The task: among 10 crystals that contain lutetium, find one whose band gap is 3.42 eV, within 0.20 eV. We run HSE06 in the unnamed plane-wave code for one crystal at a time. Here is the mean atomic mass of each candidate. These values are already known.

| candidate | structure | mean atomic mass (u) |
|---|---|---|
| Lu2TaN3O | Immm | 84 |
| LuSiO | R-3m | 73 |
| Lu3N2 | R-3m | 111 |
| LuVO4 | I4_1/a | 48 |
| LuBiO4 | I4_1/a | 75 |
| LaLuS3 | Pnma | 82 |
| Lu2BiP | P4/nmm | 147 |
| LaLuO3 | Pnma | 72 |
| LuTe | WC type | 151 |
| Lu2AlSi2 | Immm | 87 |

Earlier results for crystals that contain lutetium show that those with a higher mean atomic mass mostly have a smaller band gap. We use this to guide the choice. We start with Lu2BiP. The result is 0.00 eV. The result is too low. We move to a lower mean atomic mass and take Lu2AlSi2 (87 u). It gives 0.00 eV. Too low. The next candidate should have a lower mean atomic mass. We choose LuVO4, whose mean atomic mass is 48 u, and get 4.33 eV. That is too high. So next we pick a crystal with a higher mean atomic mass: LaLuO3, at 72 u. It gives 6.36 eV. The rule of thumb fails for LaLuO3. Its result is further from the target. Other things matter besides the mean atomic mass. We go on. We are above the target. So we look for a higher mean atomic mass. LaLuS3, at 82 u, gives 3.38 eV. This is the crystal we were looking for.